## Finding the strain along [0001] under uniaxial stress at which BaTiO3 (R3m) reaches a target volume per atom

At what strain along [0001] under uniaxial stress is the volume per atom of BaTiO3 (R3m) 13.70 Å³, to within 0.02 Å³? We find out with MACE-MPA-0 calculations in MACE 0.3.16. Runs are possible only at -2, -1, 0, +1 and +2 %.

At 0 %, the first result is 13.48 Å³. With the value too low, the search turns to +2 %, because stretching a crystal usually gives it more volume. The run gives 13.71 Å³. This lies within the tolerance, so the search ends after two runs. The runs, interpolated, place exactly 13.70 Å³ at roughly +1.91 %.